**ZnInSiN3 (Cc): reaching a target band gap by varying the biaxial strain in the (001) plane**

The aim is a band gap of 1.626 eV for ZnInSiN3 (Cc), within 0.008 eV, by changing the biaxial strain in the (001) plane. Each setting was calculated with PBE, using GPAW. For the crystal structures, a relaxation with another method, r2SCAN, was done first. Keep in mind that we can only run the calculations at -1.2, 0, +1.2 and +2.4 %, so the answer has to be one of those settings.

The first run, at 0 %, gives 1.595 eV.

That is too low, and one run alone does not tell which way to go, so the second run is at -1.2 %. It gives 1.624 eV.

Since this is within the tolerance, the search is finished, with two runs in total.